We want to find the biaxial strain in the (001) plane at which the density of Ti4Ni3P8 (P-4m2) reaches 5.03 g/cm³, within 0.01 g/cm³. We answer this with calculations using PBE in GPAW. Only the following settings are possible for the runs: -2.4, -1.6, -0.8 and 0 %.

We start at 0 %. The result is 4.99 g/cm³.

It is known that stretching a crystal usually lowers its density. The current value is too low, so the next setting was -1.6 %. This run gave 5.07 g/cm³.

From the last two runs, a straight line puts the target near -0.80 %. We use -0.8 %, which is nearest. This gives 5.03 g/cm³.

This is within the tolerance, and the search is finished.

The table below lists all runs in the order they were made.

| strain (%) | density (g/cm³) |
|---|---|
| 0 | 4.99 |
| -1.6 | 5.07 |
| -0.8 | 5.03 |